### Setting the volume per atom of Ti2CoCu (P4/mmm) by means of biaxial strain in the (100) plane

Runs with PBE in VASP are used to find the biaxial strain in the (100) plane at which Ti2CoCu (P4/mmm) reaches a volume per atom of 14.051 Å³. A deviation of up to 0.010 Å³ is accepted. Calculations are available only at -2, -1, 0, +1 and +2 %.

At 0 %, the first run gives 13.896 Å³. A result that is too low calls for a change of setting. The change is chosen because stretching a crystal usually gives it more volume. +1 % is taken next. It yields 13.980 Å³. A straight line through the last two runs reaches the target at about +1.8 %. The nearest available setting is +2 %. It gives 14.051 Å³. The result matches the target of 14.051 Å³ within the tolerance. No further run is needed.

The table below lists all runs described above, in the order in which they were made.

| strain (%) | volume per atom (Å³) |
|---|---|
| 0 | 13.896 |
| 1 | 13.980 |
| 2 | 14.051 |